9 crystals that contain bromine are candidates. Target volume per atom: 25.18 Å³, within 0.70 Å³. Each is calculated in turn with PBE in VASP.

Mean atomic mass is known for all candidates and listed here:

\begin{tabular}{lrr}
\hline
candidate & structure & mean atomic mass (u) \\
\hline
CsGeBr3 & cubic perovskite & 89 \\
LaYBr3Cl3 & P3 & 72 \\
K2TeBr6 & Fm-3m & 76 \\
CsRbPb2Br6 & P4/mmm & 111 \\
FeBr2 & rutile & 72 \\
Cs4CaSn2PbBr12 & I4/mmm & 99 \\
Zn2GeP2Br2 & C2 & 61 \\
Cs2Au2I5Br & Fmm2 & 137 \\
CsSrBrCl2 & P4/mmm & 74 \\
\hline
\end{tabular}

Among crystals that contain bromine, a higher mean atomic mass has mostly gone with a larger volume per atom in earlier results. The choice follows this. Beginning with K2TeBr6, the result is 36.54 Å³. This is too high, so a crystal with a lower mean atomic mass is taken next: LaYBr3Cl3, whose mean atomic mass is 72 u. It gives 28.78 Å³. The result is too high, so Zn2GeP2Br2 follows, its mean atomic mass lower at 61 u. Result 25.70 Å³. This is the crystal sought, found after three runs.